In this example we had 10 crystals that contain gallium and wanted to find one with a minimum direct gap of 5.33 eV, within 0.20 eV. We calculated the minimum direct gap with HSE06 in the unnamed code, one candidate at a time. We did not relax the structures in this step. They had already been relaxed with PBEsol. Before starting, we collected the known mean atomic mass of each candidate in a table.

```
candidate         mean atomic mass (u)
Al2Ga3As5 (R3m)                  63.77
Al2Ga3P5 (R3m)                   41.80
Ga3PO7 (R3m)                     32.01
Al2Ga3Sb5 (R3m)                  87.19
Al4GaSb5 (R3m)                   78.65
InGaZnO4 (R3m)                   44.85
NbGaPb2O6 (Amm2)                 67.30
La2AlGaO6 (R-3)                  47.05
AlGa2InAsP3 (Cm)                 56.14
Ga2SbAs (F-43m)                  84.03
```

We used a trend seen in earlier results for crystals that contain gallium: those with a higher mean atomic mass mostly had a smaller minimum direct gap. This guided which candidate we picked.

As the first candidate we took Al2Ga3As5. The result was 1.78 eV. This was too low, so next we chose a crystal with a lower mean atomic mass: Ga3PO7, whose mean atomic mass is 32.01 u. It gave 5.38 eV. This crystal met the target of 5.33 eV within the tolerance, so we stopped.